Goal: a density of 7.71 g/cm³ for CoNiSiGe (P2_1), within 0.02 g/cm³, by choosing the biaxial strain in the (010) plane. Method: PBEsol, run in GPAW. Only the settings -3, -1.5, 0, +1.5 and +3 % are open to us.

First run: at +3 %, the result is 7.58 g/cm³. At this point the value is too low. A known fact helps here: stretching a crystal usually lowers its density. It points the search toward 0 %. The value for 0 % is 7.84 g/cm³.

Draw a straight line through the last two results. It meets the target near +1.5 %. We run the nearest setting, +1.5 %, and get 7.71 g/cm³. This meets the target within the tolerance. The search took three runs.